The task is to find the biaxial strain in the (11-20) plane at which SiGe6Sn (R3m) has a volume per atom of 24.16 Å³. A deviation of 0.06 Å³ is allowed. Each run is a calculation with WC, done in SIESTA. The runs can be done at -1, 0, +1 and +2 %. No other settings are possible.

The first run is at +1 %. It gives 24.89 Å³. We have a value that is too high. It is known that stretching a crystal usually gives it more volume. This points to 0 % as the next setting. That run gives 24.53 Å³. The last two runs define a straight line. On it, the target lies at roughly -1.0 %. The closest setting we can use is -1 %, which gives 24.16 Å³. This meets the target of 24.16 Å³ within the tolerance. The search took three runs.